I looked for the strain along [110] under uniaxial stress at which BaCaTi2O6 (P4/mmm) has a uniaxial stress of -3.085 GPa, allowing 0.300 GPa either way, and used PBEsol in VASP for every run. The settings are limited to -1, -0.5, +0.5 and +1 %, so any run has to use one of them.

I started at +0.5 %, which gave 1.421 GPa. At this point the result was too high. It is known that more stretching needs more tensile stress, and that told me which side to search on. The next setting was -0.5 %, with a result of -1.450 GPa.

Drawing a straight line through the last two results, I expected the target near -1.07 %. The closest setting I could use was -1 %, which gave -2.925 GPa. Since this lies within the tolerance, no further runs were needed. The search took three runs in total.